Finding a crystal of the desired minimum direct gap among sheets that contain selenium

The search covered 11 sheets that contain selenium, and the aim was a minimum direct gap of 3.6 eV, within 0.1 eV. The minimum direct gap was obtained for each candidate in turn with r2SCAN+rVV10 in the unnamed code.

Earlier calculations had already given the mean nearest-neighbour distance for every candidate. These values are collected below.

```
candidate,form,mean nearest-neighbour distance (Å)
GaIn3Se3S,single layer,2.521
HfSe2,3 layers,2.669
MoSeS,2 layers,2.441
Ga3SeS2,single layer,2.352
Sn3Se3S,2 layers,2.650
Bi2Sb2Te2SeS3,single layer,2.771
PbSeO3,3 layers,1.838
In6Se5S,2 layers,2.612
GeBi2Te2Se2,single layer,2.902
BiSbSe3,single layer,2.855
GeBi2Te3Se,single layer,2.960
```

For sheets that contain selenium, earlier work had found that the minimum direct gap tended to be smaller when the mean nearest-neighbour distance was larger. This served as a guide in choosing candidates.

Starting with GeBi2Te3Se, the calculation gave 1.1 eV.

The value lay below the target. The next candidate therefore had a smaller mean nearest-neighbour distance: Ga3SeS2, with 2.352 Å, which gave 2.8 eV.

This was too low, so a crystal with a smaller mean nearest-neighbour distance was taken next: PbSeO3, whose mean nearest-neighbour distance was 1.838 Å. It gave 3.6 eV.

With this, the crystal in question had been found, and the search concluded.